Target: a defect formation energy of 3.149 eV within 0.500 eV, among 9 point defects in crystals that contain scandium. Each candidate is calculated in turn with MACE-MPA-0 in MACE 0.3.16. Known outward shifts of the neighbours of the candidates, taken from earlier calculations, are listed below.

| candidate | crystal structure | defect | mean outward shift of neighbours (Å) |
|---|---|---|---|
| ScAlN2 | P-4m2 | Al vacancy, cell of 31 atoms | 0.5 |
| ScGaIn2O6 | R3 | Sc vacancy, cell of 39 atoms | 0.2 |
| YSc4N5 | C2/m | N vacancy (next to 4 Sc and 2 Y), cell of 49 atoms | 0.1 |
| ScTaO4 | P2/c | Sc vacancy, cell of 23 atoms | 0.1 |
| Sc5AlN6 | P2/m | N vacancy (site 3 of 4), cell of 23 atoms | 0.1 |
| Sc2AsPO8 | I-4m2 | P-on-As antisite, cell of 48 atoms | -0.2 |
| Y3Sc4InN8 | Pm | Y vacancy (site 3 of 3), cell of 31 atoms | 0.1 |
| Sc4Te3Se3 | – | Se-on-Te antisite (3-fold site), sheet, cell of 20 atoms | 0.0 |
| Y2Sc3InN6 | C2/m | Sc vacancy (site 1 of 2), cell of 23 atoms | 0.2 |

Among point defects in crystals that contain scandium, those with a larger outward shift of the neighbours have mostly had a higher defect formation energy in earlier results, which guides the search.

First candidate: the Al vacancy in ScAlN2, 6.676 eV. The value is above the target, so the next candidate has a smaller outward shift of the neighbours. This is the Sc vacancy in Y2Sc3InN6 (0.2 Å), which gives 8.121 eV. For the Sc vacancy in Y2Sc3InN6 the value went the wrong way, so outward shift of the neighbours is not the only factor. Continuing. Since the value is above the target, we try the N vacancy in YSc4N5, with a smaller outward shift of the neighbours of 0.1 Å. This gives 2.791 eV. Match found after three runs: this crystal meets 3.149 eV within tolerance.